Calculations with BLYP+D4 in VASP were run one candidate at a time to find which of 9 crystals of two elements had a volume per atom of 15.6 Å³, within 0.4 Å³.

The known mean atomic mass of each candidate is given below.

| candidate | mean atomic mass (u) |
|---|---|
| GaP (zinc blende) | 50.35 |
| CuO (C2/c) | 39.77 |
| ZrO2 (Pca2_1) | 41.07 |
| MnAs (NiAs type) | 64.93 |
| FeI2 (CdI2 type) | 103.21 |
| SnO (P4/nmm) | 67.35 |
| TiCo3 (Cu3Au type) | 56.17 |
| WSi2 (I4/mmm) | 80.00 |
| CdF2 (fluorite) | 50.14 |

We used a trend seen in earlier results for crystals of two elements: a higher mean atomic mass mostly went with a larger volume per atom.

The search began with TiCo3. Its volume per atom was calculated as 11.3 Å³.

The value fell short of the target, so the search turned to a crystal with a higher mean atomic mass, SnO at 67.35 u. The result was 18.2 Å³.

From the last two results, a linear estimate pointed to a mean atomic mass of about 63.14 u. Among the remaining candidates, MnAs was closest, with 64.93 u, and its result was 15.6 Å³.

This was the crystal in question, found after three runs.